Using VASP with PBEsol, we looked for the pressure at which BaCaIN (Pmm2) attains a lattice parameter c of 7.792 Å, accepting results within 0.005 Å. Runs are available at 0, 1, 2 and 4 GPa and at no other settings.

At 4 GPa, the starting point, the result is 7.732 Å. The value so far is too low. Since pressure usually shortens the lattice parameters, the next run moved to 1 GPa, which gave 7.778 Å. From a straight line through the last pair of results, the target should be reached near 0.1 GPa. The nearest setting available to us is 0 GPa, and it yields 7.805 Å. The search ends without a match. Settings 0 GPa and 1 GPa are neighbours, and their results bracket the target of 7.792 Å without either falling within the tolerance. The closest is 0 GPa, with 7.805 Å. Interpolating linearly between them puts the target at roughly 0.5 GPa.